We sought, among 11 crystals of two elements, a crystal with a minimum direct gap of 3.92 eV, within 0.20 eV. The minimum direct gap was calculated for one candidate at a time with SCAN in GPAW 26.7.0. The structures employed here were taken from earlier relaxations performed with PBEsol.

For all candidates, the mean atomic mass is available beforehand, as listed below.

| candidate | structure | mean atomic mass (u) |
|---|---|---|
| PbS | rock salt | 119.63 |
| SiGe5 | I-4m2 | 65.21 |
| CdS | wurtzite | 72.23 |
| SiC | R-3m | 20.05 |
| PbSe | rock salt | 143.09 |
| BN | wurtzite | 12.41 |
| YN | rock salt | 51.46 |
| AlN | wurtzite | 20.49 |
| TiO2 | P3_121 | 26.62 |
| ZnSe | wurtzite | 72.18 |
| GeO2 | P6_322 | 34.88 |

For crystals of two elements, earlier calculations indicate that the minimum direct gap is mostly smaller where the mean atomic mass is higher. This relation informed the order in which candidates were examined.

The first calculation, for CdS, yields a minimum direct gap of 1.57 eV.

The result is under the target, so we moved to TiO2, a crystal with a lower mean atomic mass (26.62 u). Its value is 4.06 eV.

This crystal is therefore the one sought, and the search ends here.